**Adjusting biaxial strain in the (001) plane to reach a chosen strain normal to the plane for WSeS (Cm)**

This search looks for the biaxial strain in the (001) plane giving WSeS (Cm) a strain normal to the plane of 1.069 %, with a tolerance of 0.100 %. Each run is a PBE+D3(BJ) calculation in VASP. The set-up allows -2, -1, +1 and +2 % only, so any answer has to come from one of these.

We begin at +2 %, which gives −1.058 %. −1 % was chosen next because a crystal that is stretched in a plane usually gets thinner across it and the last value was too low. It comes out at 0.540 %. The last two runs, joined by a straight line, point to roughly −2.0 %. Running at −2 %, the nearest available, gives 1.087 %. This meets the target of 1.069 % to within the tolerance, and the search ends.